## Matching a target Debye temperature within a set of crystals of space group Pmn2_1

We have 12 crystals of space group Pmn2_1 and want the one with a Debye temperature of 392.4 K, allowing 10.0 K. The Debye temperature is calculated with PET-OMat-S in UPET for one candidate at a time. Earlier calculations give the volume per atom of each candidate, listed in the table below.

```
candidate   volume per atom (Å³)
TiWO5                       13.6
Al2SbAs                     26.7
MnCoP2                      11.5
HfTiNi2Sn2                  18.3
TiIrGe2                     16.4
Cs2SnPbI6                   47.9
ZrTiPt2Si2                  15.8
NiRuSi2                     13.0
ZrRuSi2                     15.3
ScNbSi2                     16.6
NiPdB2                       9.4
Hf3MoN4                     11.4
```

To choose the next candidate, we use a trend seen in earlier results for crystals of space group Pmn2_1: those with a larger volume per atom mostly have a lower Debye temperature.

Our first run is for Cs2SnPbI6, which gives 88.9 K. The result is below the target. We therefore pick a crystal with a smaller volume per atom, Al2SbAs (26.7 Å³), and get 325.3 K. A straight line through the last two results puts the target at a volume per atom of about 20.7 Å³. Of the remaining candidates, HfTiNi2Sn2 (18.3 Å³) comes nearest, and it gives 357.3 K. Since we are below the target, we move to a smaller volume per atom and try ZrTiPt2Si2, with a volume per atom of 15.8 Å³. This gives 392.1 K. This is within the tolerance, so this crystal is the one we were looking for.